### Matching a required band gap within crystals that contain hafnium

Which of 14 crystals that contain hafnium has a band gap of 2.54 eV, to within 0.20 eV? Each candidate is calculated in turn with rSCAN in VASP. Before these calculations, the structures had been relaxed using PBE.

Each candidate's mean atomic mass is available beforehand and is given in the table.

| candidate | structure | mean atomic mass (u) |
|---|---|---|
| ZrHfC2 | R-3m | 73.4 |
| ZrHf2TiO8 | Pmm2 | 52.0 |
| ZrHf2SnO8 | Pmm2 | 57.9 |
| ZrHf2CN2 | I4/mmm | 81.4 |
| Zr2Hf2NbN5 | I4/mmm | 70.2 |
| Zr3HfO8 | C2/c | 48.3 |
| Hf6TaC7 | C2/m | 95.4 |
| ZrHf2Ti2N5 | I4/mmm | 61.4 |
| HfPbO3 | cubic perovskite | 86.7 |
| Ba3HfTi2O9 | Amm2 | 55.3 |
| HfSiO4 | F-43m | 45.1 |
| ZrHf3Nb2N6 | P3m1 | 74.7 |
| Sr2HfTiO6 | P4/mmm | 49.8 |
| Hf5GeN8 | R-3m | 76.9 |

In earlier results for crystals that contain hafnium, those with a higher mean atomic mass have mostly had a smaller band gap. This trend, which holds for crystals that contain hafnium, is used to guide the choice.

The first candidate is Hf6TaC7, with a band gap of 0.00 eV. This is too low, so a crystal with a lower mean atomic mass is tried next: ZrHfC2, whose mean atomic mass is 73.4 u. It gives 0.00 eV. Too low, so ZrHf2TiO8 is chosen next for its lower mean atomic mass of 52.0 u. Its result is 2.66 eV. This crystal is therefore the one that was looked for, and no further candidates need checking.